The question was at which strain along [100] under uniaxial stress the mean nearest-neighbour distance of GeSnSe2 (Pmc2_1) reaches 2.664 Å, to within 0.001 Å. I've tried to answer it with rVV10 calculations in VASP. I should mention that I'm limited to -4.5, -3, -1.5 and 0 %, and runs at any other setting aren't possible.

At 0 %, the starting point, the result was 2.668 Å. Because stretching a crystal usually moves its atoms apart, a value that is too high tells you which side of the range to search. I therefore went to -3 % and got 2.660 Å.

A straight line through the last two runs reaches the target at about -1.5 %. The nearest available setting is -1.5 %, which gave 2.664 Å. That falls within the tolerance, so no further runs were needed.

For reference, here are all the runs described above, in the order I did them.

| strain (%) | mean nearest-neighbour distance (Å) |
|---|---|
| 0 | 2.668 |
| -3 | 2.660 |
| -1.5 | 2.664 |